Among 13 crystals of space group Cmc2_1 that contain sulfur, we seek one whose density is 2.714 g/cm³ within 0.200 g/cm³, calculating candidates one by one with PBE in VASP.

The table below gives the mean atomic mass of each candidate, which is known in advance.

| candidate | mean atomic mass (u) |
|---|---|
| Zn3Se2S | 64.4 |
| PbS | 119.6 |
| Zn2CdSeS2 | 64.4 |
| Mg2ZnS3 | 35.0 |
| Be3Te2S | 52.4 |
| ZnCd2SeS2 | 72.2 |
| Ge2Bi2S | 119.1 |
| Cs2S3 | 72.4 |
| Mg2BeS3 | 25.6 |
| Mg2CdS3 | 42.9 |
| Zr3S2 | 67.6 |
| Be2S3 | 22.8 |
| Zr2S3 | 55.7 |

The choice is guided by earlier results for crystals of space group Cmc2_1 that contain sulfur, in which the density is mostly higher where the mean atomic mass is higher.

1. We begin with Mg2CdS3, which gives 2.960 g/cm³.
2. The value lies above the target, and Mg2ZnS3, whose mean atomic mass of 35.0 u is lower, is tried next. The result is 2.639 g/cm³.

The result agrees with the target of 2.714 g/cm³ to within the tolerance, so this crystal is the one required.